# The Debye temperature of crystals of space group I4/mmm: finding a match to a target

With MACE-MPA-0 in MACE, the Debye temperature of 11 crystals of space group I4/mmm is calculated in turn to find one within 10 K of 408 K. Known values of mean nearest-neighbour distance from earlier calculations:

| candidate | mean nearest-neighbour distance (Å) |
|---|---|
| AgTe2Se | 2.944 |
| TaPd3 | 2.783 |
| SrMnSi2 | 2.623 |
| TaMo2 | 2.750 |
| HfTi2CN2 | 2.146 |
| Al2Ru | 2.592 |
| Ta2NbCo12W | 2.553 |
| V7Co | 2.548 |
| Na2Li4MnCl8 | 2.620 |
| K2SrSb2O7 | 2.182 |
| Sr3Rh2O7 | 2.146 |

Among crystals of space group I4/mmm, a larger mean nearest-neighbour distance mostly goes with lower values of Debye temperature, according to earlier results. The search uses this.

The first result, for SrMnSi2, is 333 K. That is too low, so a crystal with a smaller mean nearest-neighbour distance comes next: V7Co, with 2.548 Å. It gives 409 K. Being close enough to 408 K, this crystal ends the search.